The question is at which biaxial strain in the (100) plane the maximum zone-centre phonon frequency without LO shift of Cu2CN2 (I4/mmm) reaches 1982.8 cm⁻¹, within 1.0 cm⁻¹. I answer it with PBEsol calculations in GPAW 26.7.0. I can run the calculation at -2.25, -1.5, -0.75 and 0 % and at no other setting.

Starting point: 0 %, with a result of 1963.3 cm⁻¹.

I began at one end of the available settings. The value was too low, so the only settings left to try were on one side, and I continued with -0.75 %. It gave 1968.8 cm⁻¹.

From the last two runs, a linear estimate points to about -2.66 %, so I chose -2.25 % as the nearest available setting. It gives 1982.3 cm⁻¹.

That is within tolerance, so I stopped there.